At which biaxial strain in the (0001) plane does NiPd (P-3m1) attain a density of states near the Fermi level of 1.611 states/eV per atom within 0.005 states/eV per atom? I address this question with r2SCAN in Quantum ESPRESSO. For the crystal structures, I relied on a prior relaxation performed with PBEsol. The settings available to me were -3, -2, -1 and 0 %, and I have no results in between.

I begin at 0 %, where I find 1.624 states/eV per atom.

I began at an extreme of the setting range and obtained a value above the target. That left settings on one side only, and I continued with -2 %, which yielded 1.572 states/eV per atom.

With the target bracketed by -2 % and 0 %, I try -1 %, which lies between the two, and find 1.611 states/eV per atom.

This is close enough to 1.611 states/eV per atom to meet the tolerance, and I stopped there.